This search looks for the strain along [010] under uniaxial stress at which the density of Nb2W2As3P5 (Cm) equals 8.25 g/cm³, with a tolerance of 0.01 g/cm³. The calculations are done with PBEsol in VASP. Calculations are available only at -2, -1, 0, +1 and +2 %.

The first run, at 0 %, gives 8.15 g/cm³.

So far the result is too low. It is known that stretching a crystal usually lowers its density. The search therefore moves to -2 %, which gives 8.25 g/cm³. This is within the tolerance, and the search ends.